Biaxial strain in the (0001) plane as a control parameter for the minimum direct gap of BaTiO3 (R3m)

The question addressed here is the biaxial strain in the (0001) plane needed for the minimum direct gap of BaTiO3 (R3m) to reach 2.69 eV within 0.04 eV. It is answered by PBE calculations run in VASP. Calculations are available only at -2.4, -1.2, 0, +1.2 and +2.4 %.

At 0 %, the starting point, the value is 2.95 eV. The value exceeds the target, but one run alone does not reveal the direction to go. A second run at −2.4 % gives 2.62 eV. Because the target lies between the values at −2.4 % and 0 %, the search continues at −1.2 %, where the result is 2.82 eV. The search ends without a suitable setting. The target 2.69 eV lies between the results for the neighbouring settings −2.4 % and −1.2 %, but neither falls within the tolerance. The closest is −2.4 %, with 2.62 eV, and a straight line between the two results reaches the target at about −2.0 %.

For reference, the runs described above are listed below in the sequence in which they were made.

| strain (%) | minimum direct gap (eV) |
|---|---|
| 0 | 2.95 |
| −2.4 | 2.62 |
| −1.2 | 2.82 |